### Finding the pressure for a set lattice parameter c in FeRuBi2O6 (C2/m)

Runs with r2SCAN in VASP determine the pressure at which FeRuBi2O6 (C2/m) has a lattice parameter c of 7.8550 Å, within 0.0030 Å. Only the settings 0, 1.5, 3 and 4.5 GPa are available for this search.

A first run at 4.5 GPa returns 7.8366 Å.

So far the result is too low, and pressure usually shortens the lattice parameters. The next run therefore uses 1.5 GPa and yields 7.8770 Å.

A straight line through the two latest results meets the target near 3.1 GPa. The closest available setting is 3 GPa, which gives 7.8567 Å.

This meets the target of 7.8550 Å within the tolerance, so no further run follows.